Task: find the share of Hf replaced by Zr at which the Young's modulus of HfN (rock salt) reached 397 GPa, within 3 GPa. Calculations were run with PET-OMAD-S in UPET 0.3.1. Only the settings 0, 25, 50, 75 and 100 % were available for runs.

The series began at 100 %, with a result of 339 GPa. The first run had used a setting at one end of the range, and its result was too low. Only settings on one side were left, so 75 % came next. It gave 356 GPa. A linear estimate placed the target at about 15 %. The run was made at 25 % instead, as the nearest possible setting, and gave 387 GPa. The last two results, joined by a straight line, put the target near 9 %. The next run was at 0 %, the closest available, and gave 398 GPa. This result was close enough to the target of 397 GPa, within the tolerance, and the search was finished.